# Identification of a crystal with a specified electron affinity among films with (11-20) faces

Among 12 films with (11-20) faces, the one with an electron affinity of 2.67 eV, within 0.10 eV, is sought. The electron affinity is calculated with PBE in Quantum ESPRESSO for one candidate at a time. The crystal structures used here had been relaxed beforehand with PBEsol. The band gap of each candidate, known from earlier calculations, is listed below.

| candidate | crystal structure | film | band gap (eV) |
|---|---|---|---|
| Pb2TeS(11-20) | R-3m | 4.4 Å | 1.52 |
| AlAs(11-20) | wurtzite | 16.0 Å | 1.49 |
| GaInSb2(11-20) | P3m1 | 8.9 Å | 0.94 |
| NaBiS2(11-20) | R-3m | 8.1 Å | 1.83 |
| ZnHgTeSe(11-20) | P3m1 | 8.6 Å | 1.12 |
| Y2O3(11-20) | P-3m1 | 5.5 Å | 2.12 |
| Cs2HF(11-20) | R-3m | 8.6 Å | 2.30 |
| SiGe2Sn(11-20) | R3m | 6.2 Å, H-capped | 1.28 |
| Na4H2ClF(11-20) | – | 7 Å, F at the surface | 2.88 |
| InBP2(11-20) | R3m | 7.3 Å | 0.58 |
| Mg2TeSe(11-20) | – | 9 Å, Se at the surface | 2.70 |
| Al2SbAs(11-20) | R3m | 12.6 Å | 0.68 |

Among films with (11-20) faces, earlier results show that the electron affinity is mostly smaller where the band gap is larger. The candidates are chosen with this in mind. The calculation of Y2O3(11-20) is carried out first and gives 1.67 eV. This result is below the target, so a crystal with a smaller band gap is taken next: SiGe2Sn(11-20), whose band gap is 1.28 eV. It gives 3.41 eV. Drawing a straight line through the last two points, the target should sit near a band gap of 1.64 eV. Pb2TeS(11-20) is nearest among those left, with 1.52 eV, and comes out at 3.27 eV. This result is above the target, so a crystal with a larger band gap is taken next: NaBiS2(11-20), whose band gap is 1.83 eV. It gives 2.94 eV. The search was concluded without a match after four runs. Based on the results obtained and the rule used to guide the search, the sought crystal is expected to have a band gap between 1.83 eV and 2.12 eV, but none of the untried candidates falls within this range. The closest result was obtained for NaBiS2(11-20), with 2.94 eV.